Which of 12 crystals that contain aluminium has a band gap of 0.90 eV, within 0.07 eV? We calculate the band gap with PBEsol in Quantum ESPRESSO, one candidate at a time. From earlier calculations, the mean nearest-neighbour distance of each candidate is known:

<table>
<tr><th>candidate</th><th>mean nearest-neighbour distance (Å)</th></tr>
<tr><td>Al2InP3 (Imm2)</td><td>2.3893</td></tr>
<tr><td>Be2AlRh3 (P-3m1)</td><td>2.4199</td></tr>
<tr><td>AlInCdSe4 (I-4)</td><td>2.4691</td></tr>
<tr><td>Al3AsPN (Imm2)</td><td>2.1816</td></tr>
<tr><td>AlIn2Ni3 (P-3m1)</td><td>2.5700</td></tr>
<tr><td>Al2Ga3InP6 (Cm)</td><td>2.3677</td></tr>
<tr><td>Sc2AlInN4 (Cmmm)</td><td>2.1633</td></tr>
<tr><td>AlW4S8 (F-43m)</td><td>2.3202</td></tr>
<tr><td>AlIn3P4 (Pmmm)</td><td>2.6786</td></tr>
<tr><td>Zn2Al2O5 (P6_3/mmc)</td><td>1.9152</td></tr>
<tr><td>ScVAl2Sb2 (F222)</td><td>2.7640</td></tr>
<tr><td>LiAlPF (P6_3mc)</td><td>2.0768</td></tr>
</table>

Earlier results for crystals that contain aluminium show that a larger mean nearest-neighbour distance mostly goes with a smaller band gap. This guides the choice.

We start with Al3AsPN. The result is 0.41 eV. The result is below the target. Next: a crystal with a smaller mean nearest-neighbour distance, namely LiAlPF (2.0768 Å). Result: 1.64 eV. A straight line through the last two results puts the target at a mean nearest-neighbour distance of about 2.1399 Å. Of the remaining candidates, Sc2AlInN4 comes nearest (2.1633 Å). It gives 0.86 eV. This is the crystal we wanted. It took three runs.